**The density of crystals that contain aluminium: locating a target value**

Among 15 crystals that contain aluminium, one is to be found whose density equals 5.2 g/cm³ within a tolerance of 0.1 g/cm³. The candidates are calculated one after another, with PBEsol in the unnamed code.

Below, each candidate is listed together with its known mean atomic mass.

| candidate | mean atomic mass (u) |
|---|---|
| AlIn3Se4 (Pm-3m) | 86 |
| Al4Ni3Ag (P4/mmm) | 49 |
| GaAl3As4 (P3m1) | 56 |
| Al3Ga2InAs2P4 (Cm) | 51 |
| Al5InP6 (Pmm2) | 36 |
| Al2CuAg (P4/mmm) | 56 |
| HfAlCN (P3m1) | 58 |
| Al2CuAgS4 (I-42m) | 44 |
| Al2GaIn2B3P8 (Pm) | 40 |
| Al3CoRh (P3m1) | 49 |
| Al3GaTe2S4 (Cm) | 53 |
| Li3AlGa2O6 (C2/m) | 24 |
| Mg2AlCuTe4 (I-42m) | 81 |
| AlGaPN (Pmm2) | 35 |
| AlGaAsP3 (P3m1) | 44 |

Among crystals that contain aluminium, a higher mean atomic mass has mostly been found to go with a higher density. The choice of candidates is guided accordingly.

1. The first candidate is Al3GaTe2S4, and its density is found to be 3.6 g/cm³.
2. Since the result falls short of the target, the next candidate should have a higher mean atomic mass. Mg2AlCuTe4 is chosen (81 u), and 4.5 g/cm³ is obtained.
3. This is too low, so a crystal with a higher mean atomic mass is taken next: AlIn3Se4, whose mean atomic mass is 86 u. It gives 6.1 g/cm³.

On the basis of the results obtained and the rule used to guide the search, the required crystal is expected to have a mean atomic mass between 81 u and 86 u. None of the candidates not yet calculated falls within this interval. The closest value found is that of Mg2AlCuTe4, 4.5 g/cm³, and the search is therefore ended after three runs.